The question for TiN (rock salt) is at which strain along [001] under uniaxial stress its uniaxial stress reaches -7.298 GPa, within 1.000 GPa. We answer it with LDA calculations in CP2K. We can run the calculations at -2, -1, +1 and +2 % and at no other settings.

Our first run is at +1 %. It comes out at 6.214 GPa. So far the result is too high. We know that more stretching needs more tensile stress, so that points to -2 % as the next setting. It gives -14.655 GPa.

A straight line through the last two runs reaches the target at about -0.9 %. The nearest available setting is -1 %, which gives -6.956 GPa. That is inside the tolerance, so the search stops here after three runs.

All of the runs mentioned so far are summarised below, in the sequence in which they were made.

```
strain (%),uniaxial stress (GPa)
1,6.214
-2,-14.655
-1,-6.956
```